### Finding the biaxial strain in the (001) plane that gives MnFe2Ni9 (P4/mmm) a target volume per atom

Calculations with PBEsol in Quantum ESPRESSO are used to find at which biaxial strain in the (001) plane the volume per atom of MnFe2Ni9 (P4/mmm) comes to 10.77 Å³, within 0.01 Å³. Runs are possible only at -0.8, 0, +0.8 and +1.6 %.

The first run, at -0.8 %, gives 10.60 Å³.
So far the value is too low. We know that stretching a crystal usually gives it more volume. The search therefore moves to 0 % and obtains 10.68 Å³.
From a straight line through the last two points, the target lies at about +0.90 %. The run at +0.8 % gives 10.74 Å³.
The step helped but was not enough. A run further on, at +1.6 %, gives 10.81 Å³.
The target of 10.77 Å³ lies between the results for +0.8 % and +1.6 %, which are neighbouring settings. Neither result is within the tolerance. The closest is +0.8 %, with 10.74 Å³. A straight line between the two results reaches the target at about +1.14 %.

All runs described above are listed here in order.

| strain (%) | volume per atom (Å³) |
|---|---|
| -0.8 | 10.60 |
| 0 | 10.68 |
| 0.8 | 10.74 |
| 1.6 | 10.81 |